The aim is to find, among 9 films with (010) faces that contain selenium, a crystal whose electron affinity is 4.108 eV within 0.050 eV. We calculate one candidate after another, using r2SCAN in GPAW 26.7.0.

From earlier calculations, the band gap of each candidate is already known, and the table below lists these values.

```
candidate        crystal structure    film  band gap (eV)
MgZn2Se3(010)                 Imm2  18.3 Å          2.485
HfTiSe4(010)                P2_1/m   7.7 Å          1.006
KSeCN(010)                    Pbcm  16.7 Å          4.187
Zn3SeS2(010)                  Imm2   5.8 Å          2.500
GeSe2O6(010)                P2_1/c   7.0 Å          3.802
MgCd2Te2Se(010)                 Cm   4.5 Å          2.707
Zn2BeSeS2(010)                Imm2  11.1 Å          3.179
ZnCd2Te2Se(010)               Imm2   6.6 Å          1.512
InCuSeS(010)                    Cc   8.0 Å          0.936
```

For films with (010) faces that contain selenium, earlier results suggest that the electron affinity is mostly smaller where the band gap is larger. We let this guide the search.

1. Starting with KSeCN(010), we get 1.644 eV.
2. The result is below the target, so we pick a crystal with a smaller band gap. ZnCd2Te2Se(010), at 1.512 eV, gives 3.886 eV.
3. A linear estimate from the last two results places the target near a band gap of 1.247 eV. The closest remaining candidate is HfTiSe4(010), at 1.006 eV, which gives 5.239 eV.

The results so far and the rule that guided the search indicate that the crystal we are after should have a band gap between 1.006 eV and 1.512 eV. None of the untried candidates falls in that range, so the search ends here without a match. The closest result was that of ZnCd2Te2Se(010), at 3.886 eV.